**Screening crystals of space group P3m1 for a specified longitudinal speed of sound**

A crystal with a longitudinal speed of sound of 5.7 km/s, within 0.1 km/s, was sought among 12 crystals of space group P3m1. The longitudinal speed of sound was calculated for one candidate after another with PET-OMat-S in UPET 0.3.1. The table below gives the volume per atom for each candidate, as obtained in earlier calculations.

```
candidate	volume per atom (Å³)
TiAl3Cu	16.65
Sc3Ga5N8	12.87
Al2SbAs	26.79
ZrTi2CN2	10.72
ZnCd2CuO4	14.43
Ga2CS	16.50
Li18Si3Sn5	17.49
Co3Ni5Si2Ge2	11.27
Co10NiAg	11.46
Cd3TeSeS	30.65
Cd3SeS2	27.36
AlIn2AsP2	25.43
```

The candidates were chosen with the help of earlier results for crystals of space group P3m1, in which a larger volume per atom mostly goes together with a lower longitudinal speed of sound.

The first candidate taken was Cd3SeS2, and its longitudinal speed of sound came out as 3.9 km/s.

To bring the result up, Li18Si3Sn5 was taken next, as its volume per atom of 17.49 Å³ is smaller. It gave 4.6 km/s.

Too low a result was obtained, and the next candidate, Co10NiAg, was picked for its smaller volume per atom of 11.46 Å³. Its result is 5.5 km/s.

Too low, so the search moved to a smaller volume per atom, choosing ZrTi2CN2 at 10.72 Å³. It gave 8.8 km/s.

The result exceeded the target, and Co3Ni5Si2Ge2, whose volume per atom was 11.27 Å³, was chosen for its larger volume per atom. It gave 5.7 km/s.

This lies within the tolerance, and the search was stopped after five runs, with this crystal as the result.